### The biaxial strain in the (0001) plane at which BP (wurtzite) reaches a given minimum direct gap

To find the biaxial strain in the (0001) plane at which BP (wurtzite) has a minimum direct gap of 2.628 eV (within 0.010 eV), calculations were run with PBEsol using Quantum ESPRESSO. Calculations exist at -1, 0, +1 and +2 %. Settings in between were not run.

The first run, at 0 %, gives 2.690 eV. That is too high, but one result alone does not tell which way to move. So the next run is at +2 %, which gives 2.561 eV. Drawing a straight line through the last two results puts the target near +1.0 %. The closest setting that can be used is +1 %, and it gives 2.626 eV. The result is within the tolerance, so the search stops here.